## Search over biaxial strain in the (010) plane for the electronic permittivity of ZnSiN2 (Pna2_1)

ZnSiN2 (Pna2_1): the biaxial strain in the (010) plane that gives an electronic permittivity of 5.117 within 0.006 is sought. Each run uses PBE in VASP 6.6.1. The available settings are -2, -1, 0, +1 and +2 %, and no others can be run.

Run 1: -2 %, result 5.099.
Starting at an end of the range gave a value that was too low. That leaves settings on one side only. The next run uses 0 % and gives 5.145.
The last two runs put the target at about -1.2 % on a straight line. The closest setting, -1 %, gives 5.117.
Close enough to the target of 5.117. Search finished.